The question here is which of 11 films with (11-20) faces has a surface energy of 0.961 J/m², within 0.090 J/m². The surface energy was calculated with PBE in the unnamed plane-wave code, for one candidate at a time.

Below, the candidates are listed together with their mean nearest-neighbour distance from earlier calculations.

```
candidate,crystal structure,film,mean nearest-neighbour distance (Å)
HfNbW2C3(11-20),R3m,6.3 Å,2.075
ZrNbN2(11-20),P-6m2,4.6 Å,2.047
Ga3InSb2As2(11-20),P3m1,6.4 Å,2.559
NbN(11-20),NiAs type,4.5 Å,2.036
Cd2Hg2SeS3(11-20),P3m1,4.3 Å,2.486
CoNiAs2(11-20),P-3m1,7.2 Å,2.323
Al4CoAg(11-20),R-3m,6.2 Å,2.432
ZrTaN2(11-20),P-6m2,6.1 Å,2.096
LiSiGe(11-20),R3m,5.8 Å,2.486
AlInP2(11-20),R3m,8.1 Å,2.405
YAuGe(11-20),P6_3mc,8.9 Å,2.689
```

In earlier results for films with (11-20) faces, the mean nearest-neighbour distance and the surface energy mostly move in opposite directions, so that a larger mean nearest-neighbour distance goes with a lower surface energy. We use this to pick candidates.

Starting with NbN(11-20), we obtain a surface energy of 2.460 J/m².

Since the result is too high, we moved to a larger mean nearest-neighbour distance and calculated AlInP2(11-20) (2.405 Å), obtaining 0.670 J/m².

A straight line through the last two results puts the target at a mean nearest-neighbour distance of about 2.345 Å. Of the candidates left, CoNiAs2(11-20) comes nearest (2.323 Å), and it gives 0.979 J/m².

That matches the target of 0.961 J/m², so this is the crystal sought, found after three runs.